The question here is at which biaxial strain in the (10-10) plane the maximum zone-centre phonon frequency without LO shift of ZnO (wurtzite) reaches 553.22 cm⁻¹, within 0.50 cm⁻¹. I answered it with HSE06 calculations in the unnamed code. I could run the calculations only at the following settings: -3, -2, -1 and 0 %.

At -3 %, the first calculation yielded 559.15 cm⁻¹. Since the first result, taken at the outermost setting, was too high, only one direction was left to explore. The next run used -1 % and returned 553.43 cm⁻¹. This is within the tolerance, so the search ended there after two runs.